## Screening of crystals of space group I4mm that contain oxygen for density

Which of 11 crystals of space group I4mm that contain oxygen has a density of 6.00 g/cm³, within 0.08 g/cm³? The density is calculated for one candidate at a time with MACE-MPA-0 in MACE.

The table lists the known mean atomic mass of every candidate.

```
candidate  mean atomic mass (u)
CaTi2PbO6                 43.90
HfTiSn2O6                 55.98
HfZn3SnO7                 50.44
W3MoO12                   52.47
BaZrCuO4                  50.87
Ca3BiPO7                  39.35
La3YCl4O4                 59.29
SrScGaO4                  38.04
RbYTiO4                   40.89
CuSnO2                    53.56
SrLaInO4                  57.91
```

Earlier results for crystals of space group I4mm that contain oxygen show that those with a higher mean atomic mass mostly have a higher density, which guides the choice of candidates.

For HfTiSn2O6, the first candidate, the density comes out as 6.40 g/cm³. To lower the result, BaZrCuO4, with a lower mean atomic mass of 50.87 u, is calculated next: 6.03 g/cm³. It is thus the crystal sought, found after two runs.